Lattice parameter b of Ga4Se3S (Cm) as a function of share of Se replaced by Te

The aim is the share of Se replaced by Te at which Ga4Se3S (Cm) has a lattice parameter b of 3.788 Å, within 0.010 Å. Runs with MACE-MPA-0+D3(BJ) in MACE are used to find it. The available settings are limited to 0, 33.3, 66.7 and 100 %.

At 0 %, the first result is 3.717 Å. With the extreme setting, the first result was too low. The search therefore continued on the one remaining side with 66.7 %, which gave 3.876 Å.

A straight line through the last two runs reaches the target at about 30 %. The nearest available setting, 33.3 %, gives 3.788 Å. The value is close enough to the target, so no further run is needed. The search took three runs.

The complete sequence of runs is given in the following table.

| share replaced (%) | b (Å) |
|---|---|
| 0 | 3.717 |
| 66.7 | 3.876 |
| 33.3 | 3.788 |